We searched for the share of Na replaced by Ag that brought the band gap of NaInS2 (R-3m) to 0.8 eV, within 0.1 eV, using PBEsol calculations performed with Quantum ESPRESSO. The grid of settings comprised 0, 33.3, 66.7 and 100 % only.

The initial setting was 100 %, giving 0.0 eV. Since the result from the extreme setting used first was too low, all remaining candidates lay on one side of it. The run with 66.7 % followed and yielded 0.3 eV.

The straight line through the previous two runs crossed the target at about 11 %. At 0 %, the setting nearest to this, the value was 1.8 eV. From the last two points, a linear estimate put the target at roughly 44 %. The closest setting, 33.3 %, was used next and gave 0.8 eV. This was within the tolerance, and the search ended.

For reference, the runs were collected in the table below, arranged in the sequence in which they were made.

```
share replaced (%)  band gap (eV)
100                           0.0
66.7                          0.3
0                             1.8
33.3                          0.8
```